We search for the biaxial strain in the (0001) plane that brings the density of Al2AsP (R3m) to 3.079 g/cm³ ± 0.008 g/cm³, using PBE+D3(BJ) in CP2K. Calculations are available only at 0, +1.2, +2.4 and +3.6 %.

At +2.4 %, the first calculation yields 2.972 g/cm³.

Because stretching a crystal usually lowers its density, a value that is too low points to +1.2 % as the next setting. That run gives 3.025 g/cm³.

A straight line through the two latest results crosses the target at roughly 0.0 %. With 0 % as the nearest available setting, the run gives 3.080 g/cm³.

That matches the target of 3.079 g/cm³ within the tolerance, and the search stops here.